The task is to find the biaxial strain in the (100) plane at which Hf2CN (Pmmn) has a volume per atom of 12.09 Å³, within 0.02 Å³. The runs use PBE in GPAW 26.7.0. The calculations can be done at -2.4, -1.6, -0.8 and 0 % and at no other setting.

The search begins at -2.4 %, with a result of 11.80 Å³. Because stretching a crystal usually gives it more volume and the current value is too low, the next setting to try is -1.6 %. This yields 11.94 Å³. Draw a straight line through the last two results. It meets the target at roughly -0.74 %. Next run: -0.8 %, giving 12.08 Å³. The tolerance is met. The search stops here.